Our goal is a crystal with a minimum direct gap of 2.810 eV, within 0.040 eV, among 11 films that contain gallium. With PBEsol in VASP 6.6.1, we calculate one candidate at a time until we find one. Earlier calculations already give the mean nearest-neighbour distance for each candidate, as listed in the following table.

| candidate | crystal structure | film | mean nearest-neighbour distance (Å) |
|---|---|---|---|
| GaN(110) | zinc blende | 7.9 Å | 1.9000 |
| Ga2O3(0001) | R-3c | 13.4 Å | 1.8946 |
| Al3GaS6(010) | Cm | 7.2 Å | 2.2329 |
| AlGa2N3(11-20) | P3m1 | 7.9 Å | 1.8709 |
| Ga2PN(11-20) | P3m1 | 5.3 Å | 2.0022 |
| Al2GaAsP2(11-20) | P3m1 | 7.8 Å | 2.3542 |
| GaAlP2(11-20) | P3m1 | 11.5 Å | 2.3319 |
| Ga3In2As4P(100) | I-4m2 | 8.2 Å | 2.4683 |
| GaInN2(11-20) | P3m1 | 10.1 Å | 1.9590 |
| GaAlSb2(11-20) | R3m | 4.3 Å | 2.6130 |
| Ga3Sb2P(010) | Imm2 | 12.5 Å | 2.4520 |

For films that contain gallium, earlier results suggest that a larger mean nearest-neighbour distance mostly goes with a smaller minimum direct gap. This trend helps us decide which candidate to try next. As a first candidate we take Ga3In2As4P(100), which gives 1.029 eV. Because the value is below the target, we look for a smaller mean nearest-neighbour distance and take Ga2O3(0001) (1.8946 Å). Its result is 2.806 eV. With this result the search is over, because this crystal is the one being sought.